**Tuning the maximum zone-centre phonon frequency without LO shift of NbSe2 (single layer) by biaxial strain in its plane**

For NbSe2 (single layer), I need the biaxial strain in its plane that brings the maximum zone-centre phonon frequency without LO shift to 278 cm⁻¹, within 1 cm⁻¹. The runs use PBEsol in GPAW. The available settings are 0, +1.2, +2.4 and +3.6 %, and nothing in between.

I begin with 0 % and get 295 cm⁻¹.
I started at one end of the available settings and the value was too high. Every remaining setting lies on one side. With +1.2 % the value is 287 cm⁻¹.
From a straight line through the last two runs: about +2.5 %. Next run at +2.4 %, the closest I can use. Result: 278 cm⁻¹.
This is close enough to 278 cm⁻¹. The search ends after three runs.

The table lists every run so far, in the order of execution.

```
strain (%)  max. phonon at Γ, no LO shift (cm⁻¹)
0                                            295
1.2                                          287
2.4                                          278
```